Goal: find which of 12 crystals of space group P6_3mc comes to a volume per atom of 10.87 Å³, within 0.60 Å³. I ran r2SCAN+rVV10 in VASP 6.6.1, one candidate after another. This table gives the mean atomic mass of each candidate, known before the search.

| candidate | mean atomic mass (u) |
|---|---|
| TaBC2 | 53.9 |
| SnC | 65.4 |
| YTeCl | 84.0 |
| GeC | 42.3 |
| MoS2 | 53.4 |
| VTe2 | 102.0 |
| SrSnO3 | 50.9 |
| TiSe2 | 68.6 |
| HfSiC2 | 57.6 |
| SrSnS3 | 60.5 |
| SiC | 20.0 |
| GeSeS | 61.2 |

Earlier results for crystals of space group P6_3mc show that those with a higher mean atomic mass mostly have a larger volume per atom. I used this to guide the choice.

The first candidate is SnC, and its volume per atom comes out as 16.06 Å³. To bring the value down I chose SrSnO3, with a lower mean atomic mass (50.9 u). It gives 16.01 Å³. Too high. I moved to GeC, whose mean atomic mass is lower at 42.3 u, and got 12.03 Å³. Above the target, so I went to a lower mean atomic mass. SiC (20.0 u) gives 10.29 Å³. This crystal is the match, and the search is finished after four runs.